# The volume per atom of AlGaB2N4 (P3m1) as a function of pressure: locating a target value

We want to find the pressure at which AlGaB2N4 (P3m1) has a volume per atom of 10.113 Å³, to within 0.050 Å³. The calculations are done with PBE+D3(BJ) in Quantum ESPRESSO 7.5. In this protocol, the allowed settings are fixed to 0, 2, 4 and 8 GPa. Intermediate settings cannot be run.

We start at 4 GPa and obtain 9.457 Å³. Known from physics: pressure lowers the volume per atom. With the current value too low, the search moves to 2 GPa and obtains 9.741 Å³. The last two runs, joined by a straight line, point to roughly −0.6 GPa. At 0 GPa, the nearest setting available, the result is 10.140 Å³. Since this value is within the tolerance, we stop here, after three runs.